### Searching among crystals of space group P4/nmm for a given longitudinal speed of sound

One of 15 crystals of space group P4/nmm is wanted whose longitudinal speed of sound is 5.47 km/s within 0.10 km/s. The longitudinal speed of sound comes from PET-OMat-S runs in UPET, one crystal per run. Previous calculations provide the mean nearest-neighbour distance for each candidate, shown in the table.

| candidate | mean nearest-neighbour distance (Å) |
|---|---|
| NbSiAs | 2.6252 |
| CoNiPd4 | 2.6112 |
| TiTaCu | 2.7050 |
| LaZn2GaAs | 2.6846 |
| Cr4AlGa | 2.4751 |
| KMgP | 2.9051 |
| ThAsTe | 3.1194 |
| Ti2CoCu | 2.5520 |
| KMgSb | 3.1797 |
| HfWO4 | 2.1896 |
| LiScC2 | 1.7662 |
| ThSbTe | 3.2398 |
| YMnC | 2.2569 |
| ThBiTe | 3.2610 |
| HfCoNiSi2 | 2.3743 |

Guide for the choice: in earlier results for crystals of space group P4/nmm, the longitudinal speed of sound was mostly lower where the mean nearest-neighbour distance was larger.

We start with ThSbTe and obtain 3.61 km/s. Too low, so next comes a crystal with a smaller mean nearest-neighbour distance: LaZn2GaAs, at 2.6846 Å. It gives 3.80 km/s. The value falls short of the target, so the next candidate has a smaller mean nearest-neighbour distance. YMnC, at 2.2569 Å, gives 5.52 km/s. The crystal fits the target 5.47 km/s. The search is finished.